At what share of Cd replaced by Hg does the volume per atom of ZnCd3Se2S2 (Pmm2) come to 25.269 Å³, within a tolerance of 0.020 Å³? This is settled by calculations at the PET-OMAD-S level in UPET 0.3.1. Calculations are, however, available only at 0, 33.3, 66.7, 83.3 and 100 %, so the answer must be drawn from these settings alone.

The first run, at 83.3 %, gives 25.182 Å³. The value falls short of the target. Since one run alone does not reveal the direction of change, a further calculation is performed at 33.3 %, yielding 24.979 Å³. The last step went the wrong way, so the next run is at 100 %, on the other side. It gives 25.255 Å³. This agrees with the target of 25.269 Å³ to within the tolerance, and the search ends after three runs.